This search targets a band gap of 5.2 eV, within 0.2 eV, among 13 crystals of three elements. Each candidate is calculated separately with DD-r2SCANH in VASP 6.6.1. The crystal structures were relaxed beforehand with r2SCAN+rVV10.

For all candidates, the mean atomic mass is available beforehand:

```
candidate  structure  mean atomic mass (u)
PbHCl2        P2_1/c                 69.78
SnHCl2        P2_1/c                 47.65
MgBeC4          Cmmm                 13.56
ZnSn3O4         Amm2                 60.69
Si3SnO6          R-3                 29.90
W3Te2S4           P1                103.88
ZnH6C2        P2_1/c                 10.61
Ge3Te2Se        P3m1                 92.01
GePb5O8          P-1                 88.33
MgSn3O4         Amm2                 55.55
GaB2N3          Amm2                 22.23
Ge2SeS        Pmc2_1                 64.07
W3Te4S2           P1                125.12
```

Among crystals of three elements, previous calculations indicate that those with a higher mean atomic mass tend to have a smaller band gap. The search uses this trend.

We start with GePb5O8, which gives 3.6 eV. To raise the result, the search moves to a lower mean atomic mass with MgSn3O4 (55.55 u), which gives 1.9 eV. Against expectation, the value for MgSn3O4 moved away from the target, showing that mean atomic mass is not all that counts. Since the value lies below the target, we choose ZnH6C2, a crystal with a lower mean atomic mass (10.61 u). It returns 7.1 eV. The last two results, joined by a straight line, point to a mean atomic mass of roughly 27.03 u. Si3SnO6, with 29.90 u, is nearest among those left and returns 2.4 eV. From a straight line through the latest two points, the target corresponds to a mean atomic mass of about 18.41 u. We calculate GaB2N3 (22.23 u), the closest match, and obtain 5.3 eV. No further candidates need to be examined, since this crystal meets the tolerance.